Screening crystals of three elements for a target minimum direct gap

Which of 13 crystals of three elements has a minimum direct gap of 7.108 eV, within 0.200 eV? The minimum direct gap is calculated with DD-r2SCANH in VASP 6.6.1, one candidate at a time. Before these calculations, each structure was relaxed with r2SCAN. The table gives the known mean atomic mass for every candidate.

| candidate | mean atomic mass (u) |
|---|---|
| ScGaN2 (C2/m) | 35.67 |
| KNbO3 (R-3) | 36.00 |
| ZrPtGe (half-Heusler) | 119.64 |
| ScVO4 (I4_1/a) | 26.65 |
| LiNbO3 (R-3) | 29.57 |
| ZnBeO2 (I-42d) | 26.60 |
| Hf3TiO8 (Cmmm) | 59.28 |
| Bi2TeO6 (Cmce) | 71.28 |
| HfCdO3 (I4/mcm) | 67.78 |
| Y2Si2O7 (C2/m) | 31.45 |
| InAuS2 (R-3m) | 93.98 |
| Mg5ZnO6 (P4/mmm) | 23.57 |
| ZrHf3O8 (Cmmm) | 62.89 |

Guide for crystals of three elements, from earlier results: a higher mean atomic mass mostly comes with a smaller minimum direct gap.

ScGaN2 is run first and yields 2.518 eV.

That is too low, so a crystal with a lower mean atomic mass is next: Mg5ZnO6, at 23.57 u. It gives 7.101 eV.

This is the crystal that was sought, and the search ends.